The search concerned 12 crystals of space group Cm. A minimum optical phonon frequency of 22 cm⁻¹, with a tolerance of 4 cm⁻¹, was to be found, and the candidates were calculated one at a time at the PET-OMat-S level with UPET 0.3.1.

The table below gives the bulk modulus of each candidate, as obtained in earlier calculations.

| candidate | bulk modulus (GPa) |
|---|---|
| Ta2W2Mo | 242 |
| TaAl6Cu2Mo2 | 137 |
| Ga5Sb4As | 46 |
| AlGa3Au2P6 | 71 |
| Si7Sn5 | 56 |
| Si10GePb | 75 |
| Al2GaIn2P5 | 71 |
| Zn3HgTe2SeS | 45 |
| SiGe11 | 58 |
| Zn2Hg3Se2S3 | 52 |
| TaMo2CN2 | 348 |
| Sc5AlInN7 | 190 |

Since, for crystals of space group Cm, a higher bulk modulus has mostly been accompanied by a higher minimum optical phonon frequency in earlier results, candidates are chosen with this in view. The search was started with AlGa3Au2P6. Its minimum optical phonon frequency was found to be 36 cm⁻¹. Since the last result was too high, a candidate with a lower bulk modulus was taken. For Zn3HgTe2SeS (45 GPa), 23 cm⁻¹ was obtained. The target of 22 cm⁻¹ is thus met within the tolerance, and the search is concluded after two runs.